### Finding the biaxial strain in the (0001) plane that sets the density of TaNb2CN2 (P-6m2)

This search finds the biaxial strain in the (0001) plane for which the density of TaNb2CN2 (P-6m2) equals 9.407 g/cm³ within 0.040 g/cm³. Calculations: PET-MAD-S 1.6, UPET. We can only run the calculations at 0, +1.5, +3 and +4.5 %.

First run: 0 %, giving 10.145 g/cm³. The current value is too high, and stretching a crystal usually lowers its density. We therefore try +3 % and get 9.644 g/cm³. A linear estimate from the last two runs points to about +4.4 %. We run the nearest setting, +4.5 %, and get 9.415 g/cm³. That is close enough to 9.407 g/cm³. The search stops after three runs.